Using GPAW 26.7.0 with PBEsol, we searched for the biaxial strain in its plane that brought the film height of CrGeTe3 (single layer) to 3.45 Å, within a tolerance of 0.01 Å. Only the settings -2.4, -1.2, 0, +1.2 and +2.4 % were available for the calculations.

A first calculation was performed at 0 % and yielded 3.40 Å.

With the value below the target and only one run available, the direction was unknown. A second run at -2.4 % gave 3.50 Å.

A straight line through the last two runs reached the target at about -1.2 %. The nearest available setting, -1.2 %, gave 3.45 Å.

The target of 3.45 Å was thus met within the tolerance, and no further runs were made.